The task is to find the shear strain between [110] and [001] at which CaCl2 (fluorite) has a mean nearest-neighbour distance of 2.858 Å, within 0.002 Å, using PBEsol calculations in VASP. Here the choice is restricted: a run can be set up at 0, +1.12, +2.25 and +3.38 %, but nowhere else.

A first calculation is made at 0 %. It returns 2.870 Å.

With the first run at a limit of the range and its value too high, the remaining candidates all lie on one side. Trying +2.25 % next gives 2.848 Å.

Going by a straight line through the last two runs, the target should be near +1.2 %. The nearest setting, +1.12 %, produces 2.859 Å.

That is within the tolerance, so the search ends after three runs.